HfV5CN5 (P3m1): choice of biaxial strain in the (0001) plane for a target density of states near the Fermi level

At what biaxial strain in the (0001) plane does the density of states near the Fermi level of HfV5CN5 (P3m1) reach 0.52 states/eV per atom, within 0.01 states/eV per atom? Calculations with r2SCAN in VASP answer this. Only -3.6, -2.4, -1.2 and 0 % can be used as settings.

The search starts at 0 %. The result there is 0.66 states/eV per atom. The search began at the end of the range. That first value was too high. So the remaining settings all lie on one side. Next comes −2.4 %, which gives 0.56 states/eV per atom. By a straight line through the last two results, the target lies at about −3.4 %. −3.6 % is the nearest setting that can be used. It gives 0.52 states/eV per atom. This is within the tolerance of the target. The search ends.